Which of 14 crystals that contain scandium has an elastic constant C33 of 148 GPa, within 10 GPa? The elastic constant C33 is calculated for one candidate at a time with PET-OMAD-S in UPET 0.3.1. Earlier calculations give the volume per atom for each candidate. They are listed below.

\begin{tabular}{lrr}
\hline
candidate & structure & volume per atom (Å³) \\
\hline
Cs2ScCuBr6 & P4/mmm & 30.55 \\
NaLiSc2S4 & P4/mmm & 17.74 \\
Sc2Fe & I4/mcm & 17.83 \\
Sc2CuSiN4 & P-6m2 & 11.41 \\
ScAlInN3 & P3m1 & 10.66 \\
Y2Sc2GaN5 & I4/mmm & 12.29 \\
ScAl2Ga3N6 & P-4m2 & 11.52 \\
NaScTeS & R3m & 23.50 \\
Sc3C2Cl & P-3m1 & 14.53 \\
ScCu2 & I4/mmm & 14.52 \\
LaScSn & I4/mmm & 28.36 \\
CaSc2Sn2 & P4mm & 33.64 \\
CsLuScAsC & P4mm & 29.92 \\
Sc2InN3 & P-3m1 & 11.61 \\
\hline
\end{tabular}

Earlier results for crystals that contain scandium show that a larger volume per atom mostly goes with a lower elastic constant C33. This guides the choice among the candidates. The search starts with ScAlInN3. The result is 432 GPa. The result lies above the target. Next is LaScSn, with a larger volume per atom of 28.36 Å³. It gives 94 GPa. The linear estimate from the last two results is a volume per atom of about 25.53 Å³. Among the remaining candidates, NaScTeS is nearest, with 23.50 Å³. The result is 69 GPa. Against the rule of thumb, NaScTeS moved the result further from the target. The volume per atom alone does not settle it. The search continues. Result too low. Moved to a smaller volume per atom with Sc2Fe (17.83 Å³): 145 GPa. This crystal is the one sought. No further candidates need checking.